## Screening crystals of space group C2/m for formation energy

Which of 14 crystals of space group C2/m has a formation energy of -1.6265 eV/atom, within 0.1000 eV/atom? The formation energy is calculated with MACE-MPA-0+D3(BJ) in MACE 0.3.16, one candidate at a time.

The following values of volume per atom come from earlier calculations on the candidates.

\begin{tabular}{lr}
\hline
candidate & volume per atom (Å³) \\
\hline
Y3InN4 & 14.00 \\
Ba2TaBiO6 & 16.03 \\
YSc9Ga2N12 & 11.21 \\
WSeS & 19.30 \\
K2LaAlTe4 & 33.44 \\
Ce3SnO8 & 12.84 \\
Hf2In2O7 & 15.27 \\
BiBr & 35.57 \\
SrCa3O4 & 14.57 \\
K2LaYTe4 & 36.10 \\
HfSn2Se6 & 25.34 \\
ZrSn2S6 & 22.15 \\
MgZnCl4 & 21.51 \\
AlInCu2O4 & 12.02 \\
\hline
\end{tabular}

For crystals of space group C2/m, earlier results link the volume per atom to the formation energy: where the volume per atom is larger, the formation energy is mostly higher. The choice of candidates follows this.

1. For Y3InN4, the first candidate, the formation energy comes out as -1.3720 eV/atom.
2. Since the value is above the target, YSc9Ga2N12 is chosen for its smaller volume per atom of 11.21 Å³. Its result is -1.7292 eV/atom.
3. A straight line through the last two points suggests a volume per atom of about 12.01 Å³, so AlInCu2O4, with 12.02 Å³, is next. It gives -1.6877 eV/atom.

This is the crystal sought. The search took three runs.